## Screening crystals of four elements for a given effective hole mass

Using FLEUR with PW91, the effective hole mass is calculated for candidates from 11 crystals of four elements, one at a time, until one reaches 2.004 mₑ within 0.040 mₑ. Each structure had already been relaxed with PBEsol, and these calculations were performed on the resulting geometries. Earlier calculations give the following values of band gap for the candidates.

| candidate | band gap (eV) |
|---|---|
| KCuAgI3 (Pmm2) | 1.61 |
| RbKSn2O3 (R-3m) | 1.12 |
| Bi2SeCl2O (P-4m2) | 0.87 |
| YScAl2O6 (Fm-3m) | 1.78 |
| KPb2PCl2 (P-6m2) | 0.32 |
| MgZnCd2S4 (P3m1) | 1.63 |
| Y3Sc2InN6 (P2/m) | 0.57 |
| MgZnPbS3 (P3m1) | 0.71 |
| Sr2HfTiO6 (I4/m) | 2.80 |
| LuTa2AlO8 (Immm) | 2.61 |
| ZnPbTeSe (P3m1) | 0.55 |

Earlier results for crystals of four elements show that those with a larger band gap mostly have a larger effective hole mass, and this guides the choice of candidates.

1. MgZnCd2S4 is taken first, and its effective hole mass is 0.457 mₑ.
2. With the value below the target, a candidate with a larger band gap is needed, and LuTa2AlO8 (2.61 eV) gives 1.313 mₑ.
3. Since the result is below the target, Sr2HfTiO6 is chosen next for its larger band gap of 2.80 eV. Its result is 2.022 mₑ.

The result is within tolerance of the target, which identifies this as the crystal sought.